For RhO2 (rutile), the pressure is varied until the lattice parameter a is within 0.0020 Å of 4.4665 Å. The runs use PBEsol in SIESTA. Results can be obtained for 0, 1.5, 3 and 6 GPa, and for no setting in between or beyond.

The search begins at 6 GPa, which gives 4.4291 Å. The last result is too low. Given that pressure usually shortens the lattice parameters, the search moves to 3 GPa. This setting yields 4.4480 Å. From a straight line through the two latest points, the target lies at about 0.1 GPa. At 0 GPa, the nearest setting, the result is 4.4661 Å. The run at 0 GPa gives 4.4661 Å, which meets the target of 4.4665 Å after three runs.